Out of 9 crystals of space group I-4m2 that contain antimony, the goal is one with an elastic constant C33 of 45.5 GPa, within 5.0 GPa. Candidates are calculated one after another with SevenNet-l3i5 in SevenNet. Earlier calculations give the following volumes per atom for the candidates:

\begin{tabular}{lr}
\hline
candidate & volume per atom (Å³) \\
\hline
AlGa4SbAs4 & 24.9 \\
Al5In2Sb7 & 32.0 \\
Al3SbAs2 & 26.0 \\
AlGa2Sb3 & 29.7 \\
Al5Sb3As2 & 27.8 \\
Sc2Ga2SbN5 & 14.1 \\
Al2GaSbAs2 & 26.1 \\
B7SbN6 & 7.3 \\
In3SbP2 & 29.7 \\
\hline
\end{tabular}

Among crystals of space group I-4m2 that contain antimony, a larger volume per atom has mostly gone together with a lower elastic constant C33 in earlier results, and we can use that to pick candidates.

1. Starting with Al3SbAs2, the result is 86.9 GPa.
2. That is too high, so the next candidate should have a larger volume per atom: AlGa2Sb3, with 29.7 Å³. It gives 48.2 GPa.

So this crystal is the one, found after two runs.